Among 13 crystals that contain oxygen, the aim was an elastic constant C13 of 28 GPa to within 3 GPa. Each candidate was calculated in turn with r2SCAN in VASP. Earlier calculations had given the volume per atom for every candidate, as listed below.

```
candidate           volume per atom (Å³)
ScAgO2 (R-3m)                     13.871
TeO3 (R-3c)                       11.482
Ga2CuAgO4 (P-6m2)                 11.498
RbClO3 (R3m)                      17.119
SrAs2O6 (P-31m)                   12.510
SiO2 (P3_221)                     12.658
Y2CuAgO4 (P-6m2)                  15.916
MgBi2O6 (P-42_1m)                 13.106
AgBiO2 (R-3m)                     18.403
Ca6SiGeO2 (P4/mmm)                20.909
GeO2 (P3_221)                     13.590
MoSeO (P4/nmm)                    15.620
SO3 (R-3c)                         7.690
```

We relied on a trend seen earlier for crystals that contain oxygen, where those with a larger volume per atom mostly had a lower elastic constant C13.

We started with ScAgO2, which gave 84 GPa. Too high: the next choice was AgBiO2, whose volume per atom was larger at 18.403 Å³. The result was 87 GPa. Contrary to the rule of thumb, AgBiO2 took the result further from the target. The volume per atom alone did not decide the outcome, and we continued. To bring the value down, we picked Ca6SiGeO2, with a larger volume per atom of 20.909 Å³, and obtained 27 GPa. It met the target of 28 GPa, so no further crystals were examined.